Adjustment of the in-plane stress of Si2Ge5C (P3m1) by biaxial strain in the (0001) plane

The aim is to determine the biaxial strain in the (0001) plane for which Si2Ge5C (P3m1) attains an in-plane stress of 1.76 GPa, within a tolerance of 0.20 GPa. The calculations are carried out in UPET 0.3.1 with PET-OMat-S. Calculations are available only at the following settings: -1, -0.5, +0.5 and +1 %.

The first run, at -1 %, gives -1.71 GPa. So far the result is too low. It is known that more stretching needs more tensile stress. The search therefore moves to -0.5 %, which yields -0.84 GPa. A linear estimate based on the last two results places the target near +0.99 %. The closest setting that can be used is +1 %, and it yields 1.64 GPa. This lies within the tolerance around the target of 1.76 GPa, and the search ends after three runs.